My question here is simple: what pressure brings the lattice parameter b of Hf2WSiO8 (Pm) to 2.981 Å, give or take 0.001 Å? To find out, I ran r2SCAN calculations in VASP 6.6.1. Only the following settings could be computed: 0, 1.5, 3 and 4.5 GPa.

I started at 0 GPa and got 2.991 Å.

So far the value was too high. It is well established that pressure usually shortens the lattice parameters, so the next setting to try was 3 GPa, and it gave 2.981 Å. That result lies within the tolerance, so two runs were all it took.